The question was at which biaxial strain in the (001) plane the band gap of Si5GeN8 (Pm) would reach 5.37 eV, within 0.03 eV, and we answered it with mBJ calculations in VASP 6.6.1. We did not relax the structures in these runs. That had been done beforehand with r2SCAN. Only the settings -2, -1, 0, +1 and +2 % are admissible for the calculations.

Our first try was at +2 %, which came out at 5.17 eV. That first run, at the outermost setting, gave a value that was too low. Nothing lay past it, so we went the other way to 0 %, and the result was 5.52 eV.

From the last two runs, a linear estimate gave about +0.9 %. We could not run exactly there, so we took +1 % and got 5.36 eV. This was close enough to 5.37 eV, so no further runs were needed.